Matching a set density within crystals that contain platinum

Question: which of 13 crystals that contain platinum has a density of 9.5 g/cm³, within 0.3 g/cm³? We calculate the density with MACE-MPA-0 in MACE, one candidate at a time. The mean atomic mass of every candidate is already known:

<table>
<tr><th>candidate</th><th>structure</th><th>mean atomic mass (u)</th></tr>
<tr><td>Al4Ni3Pt</td><td>R3</td><td>59.9</td></tr>
<tr><td>CuPt</td><td>R-3m</td><td>129.3</td></tr>
<tr><td>CoNiPt</td><td>Imm2</td><td>104.2</td></tr>
<tr><td>Fe2Co3Pt3</td><td>P4mm</td><td>109.2</td></tr>
<tr><td>HfCo2Pt2</td><td>I4/mmm</td><td>137.3</td></tr>
<tr><td>SrPt2As2</td><td>P4/nmm</td><td>125.5</td></tr>
<tr><td>Ti3Pd2PtGe3</td><td>Amm2</td><td>85.5</td></tr>
<tr><td>SrPtTeO6</td><td>P312</td><td>56.3</td></tr>
<tr><td>MnFeNiPt</td><td>R3m</td><td>91.1</td></tr>
<tr><td>PtRuW6</td><td>P4/mmm</td><td>174.9</td></tr>
<tr><td>Pt3As2Se2</td><td>I2_13</td><td>127.6</td></tr>
<tr><td>TiCo2Pt2Ge</td><td>P-6m2</td><td>104.8</td></tr>
<tr><td>AlIn5Pt3</td><td>P3m1</td><td>131.8</td></tr>
</table>

The choice is guided by earlier results for crystals that contain platinum, in which a higher mean atomic mass mostly meant a higher density.

1. Starting with Al4Ni3Pt, we get a density of 7.6 g/cm³.
2. Too low. So next a crystal with a higher mean atomic mass: Ti3Pd2PtGe3, whose mean atomic mass is 85.5 u. It gives 9.0 g/cm³.
3. A linear estimate puts the required mean atomic mass at about 94.6 u. Among the remaining crystals MnFeNiPt, at 91.1 u, is nearest. Its result is 11.7 g/cm³.

After three runs, the search ends without a match. The rule behind the search, together with the results, puts the mean atomic mass of the wanted crystal between 85.5 u and 91.1 u, and no candidate we have not yet tried lies in that interval. The nearest result was for Ti3Pd2PtGe3, with 9.0 g/cm³.